Among 10 crystals of space group P-3m1, one with a minimum direct gap within 0.200 eV of 2.419 eV is sought. Calculations with SCAN in GPAW are run for one candidate at a time. The geometries come from an earlier relaxation with r2SCAN.

The following table lists the known mean atomic mass of each candidate.

```
candidate,mean atomic mass (u)
LaYAl2O6,38
LaAl2BiO6,50
Hf2TiO6,56
ZrHf2O6,60
Sn2PbTe3,138
SrZn2As2,74
LaScAl2O6,33
Hf2SnO6,64
YAl5N6,26
LaLuAl2O6,46
```

Earlier results for crystals of space group P-3m1 show that those with a higher mean atomic mass mostly have a smaller minimum direct gap. This guides the choice of candidates.

First in line is LaScAl2O6, with a minimum direct gap of 4.249 eV.

With the result too high, SrZn2As2 follows, having a higher mean atomic mass of 74 u. It gives 0.554 eV.

The result falls short of the target. Moving to a lower mean atomic mass, the next candidate is LaYAl2O6 (38 u), which gives 4.368 eV.

A straight line through the last two results puts the target at a mean atomic mass of about 56 u. Of the remaining candidates, Hf2TiO6 comes nearest (56 u), and it gives 2.404 eV.

The target of 2.419 eV is met by Hf2TiO6, at 2.404 eV, and the search ends after four runs.